## Candidate search for a given maximum zone-centre phonon frequency without LO shift among crystals of space group R-3m

Target: a maximum zone-centre phonon frequency without LO shift of 186 cm⁻¹, within 10 cm⁻¹, among 13 crystals of space group R-3m. Candidates are calculated one at a time with PBE in GPAW 26.7.0. Earlier calculations give the following values of volume per atom for the candidates.

```
candidate  volume per atom (Å³)
Pb2SeS                     28.4
NaInF4                     13.3
Ge2SeS                     21.3
Sb                         31.7
Sn2SeS                     26.3
ScTaC2                     11.7
K2BrCl                     34.6
NaBiS2                     24.4
Sr2NF                      19.3
CdPbTe2                    31.7
RbLuSe2                    30.0
Cs2ClF                     35.7
RbLaCl4                    32.4
```

Among crystals of space group R-3m, a larger volume per atom mostly goes with a lower maximum zone-centre phonon frequency without LO shift, according to earlier results. The search uses this.

Starting with Sb, the calculation gives 145 cm⁻¹. Below target. RbLuSe2, whose volume per atom is smaller at 30.0 Å³, gives 167 cm⁻¹. From a straight line through the last two points, the target corresponds to a volume per atom of about 28.5 Å³. Pb2SeS, at 28.4 Å³, comes nearest among those left and yields 181 cm⁻¹. With a target of 186 cm⁻¹, this crystal meets the criterion, and no further crystals are needed.